Which strain along [100] under uniaxial stress brings the volume per atom of AlGa2P3 (I-4m2) to 20.26 Å³, within 0.01 Å³, was established by successive PBEsol calculations with VASP. Only the settings -0.5, 0, +0.5 and +1 % can be examined, as the runs are restricted to these values.

Starting at 0 %, the calculation gives 20.22 Å³.

It is known that stretching a crystal usually gives it more volume. As the result so far was too low, the search continued with +0.5 %, yielding 20.27 Å³.

This is close enough to the target of 20.26 Å³, and the search ended after two runs.

By interpolation, the value would equal 20.26 Å³ precisely at approximately +0.400 %.